We look among 14 point defects in crystals that contain oxygen for one whose change in volume per atom is 5.987 %, to within 0.200 %. Each candidate is calculated separately with SevenNet-0+D3(BJ) in SevenNet 0.13.0.

Known distances to the site's neighbours of the candidates, from earlier calculations:

```json
[
  {"candidate": "Li2TaNbO6", "crystal structure": "R3", "defect": "Hf-doped, cell of 40 atoms", "mean distance to neighbours (Å)": 2.074},
  {"candidate": "LiTaO3", "crystal structure": "R3c", "defect": "Zr-doped, cell of 40 atoms", "mean distance to neighbours (Å)": 2.101},
  {"candidate": "Na3VO4", "crystal structure": "I-42m", "defect": "Ti-doped, cell of 32 atoms", "mean distance to neighbours (Å)": 1.835},
  {"candidate": "MgZnSi2O6", "crystal structure": "R3", "defect": "Ga-doped, cell of 40 atoms", "mean distance to neighbours (Å)": 1.925},
  {"candidate": "MgO", "crystal structure": "rock salt", "defect": "Ag-doped, cell of 32 atoms", "mean distance to neighbours (Å)": 2.248},
  {"candidate": "HfO2", "crystal structure": "P2_1/c", "defect": "25% Zr", "mean distance to neighbours (Å)": 2.170},
  {"candidate": "MgZnGe2O6", "crystal structure": "R3", "defect": "Au-doped, cell of 40 atoms", "mean distance to neighbours (Å)": 2.077},
  {"candidate": "Y2Si2O7", "crystal structure": "P2_1/m", "defect": "B-doped, cell of 44 atoms", "mean distance to neighbours (Å)": 1.506},
  {"candidate": "CaSeO4", "crystal structure": "I4_1/a", "defect": "F-doped, cell of 24 atoms", "mean distance to neighbours (Å)": 2.238},
  {"candidate": "Al2SiO5", "crystal structure": "Pnma", "defect": "F-doped, cell of 32 atoms", "mean distance to neighbours (Å)": 1.767},
  {"candidate": "MgZnO2", "crystal structure": "P-4m2", "defect": "La-doped, +2% biaxial strain in the (001) plane, cell of 32 atoms", "mean distance to neighbours (Å)": 2.285},
  {"candidate": "BaGeP2O8", "crystal structure": "C2/m", "defect": "Cl-doped, cell of 36 atoms", "mean distance to neighbours (Å)": 2.075},
  {"candidate": "BaZrO3", "crystal structure": "cubic perovskite", "defect": "25% Nb", "mean distance to neighbours (Å)": 2.054},
  {"candidate": "LuVO4", "crystal structure": "I4_1/a", "defect": "6.25% Se", "mean distance to neighbours (Å)": 2.340}
]
```

For point defects in crystals that contain oxygen, earlier results point one way: a larger distance to the site's neighbours mostly comes with a larger change in volume per atom. The choice of candidate follows this.

Starting with F-doped CaSeO4, we get a change in volume per atom of 1.852 %. Too low. So next a crystal with a larger distance to the site's neighbours: LuVO4 with 6.25% Se, whose distance to the site's neighbours is 2.340 Å. It gives 5.981 %. This is the crystal that was sought, with a value matching 5.987 %.